On the share of Si replaced by Sn required for a given lattice parameter a of Si2GeN4 (P2_1/m)

For Si2GeN4 (P2_1/m), the share of Si replaced by Sn is sought at which the lattice parameter a comes to 8.01 Å, within 0.05 Å. Each run is a calculation with PBEsol in VASP. The set of settings at which calculations were possible is limited to 0, 25, 50, 75 and 100 %.

A first run is made at 50 %, giving 8.20 Å. The value lies above the target. To establish the direction in which to proceed, a second run is made at 75 %, with the result 8.23 Å. As the last step led away from the target, the next setting, 25 %, is chosen on the other side. It gives 8.02 Å. With this result inside the tolerance, the search is complete after three runs.